**Locating the share of Ga replaced by Al at which Nb3Ga3N8 (P-6) attains a prescribed lattice parameter a**

This section follows a search for the share of Ga replaced by Al that gives Nb3Ga3N8 (P-6) a lattice parameter a of 8.23 Å, within 0.01 Å, the lattice parameter a being calculated with LDA in VASP 6.6.1. Runs are possible at no settings other than 0, 33.3, 66.7 and 100 %, so the question can be answered only to within the spacing of this set.

We begin at 66.7 %, where the calculation gives 8.27 Å.
As the result is too high and one run is not enough to tell the direction, we try 33.3 % next, which gives 8.31 Å.
The last step went the wrong way, so the next run is made on the other side, at 100 %. It gives 8.23 Å.
The result falls within the tolerance of the target, and the search is complete after three runs.